For AlSb (zinc blende), the pressure that gives a band gap of 1.708 eV within 0.007 eV is determined with G0W0@PBE, using VASP. The calculations were performed on structures relaxed in advance with PBEsol. The available settings are limited to 0, 2, 4 and 6 GPa.

A value of 1.625 eV results from the initial run at 4 GPa.

This is too low, and one run does not show which way to go, so a second run is made at 0 GPa. It gives 1.710 eV.

With this, 1.708 eV is reached within the tolerance, and no further setting is tried.

Interpolation between the runs places exactly 1.708 eV at about 0.09 GPa.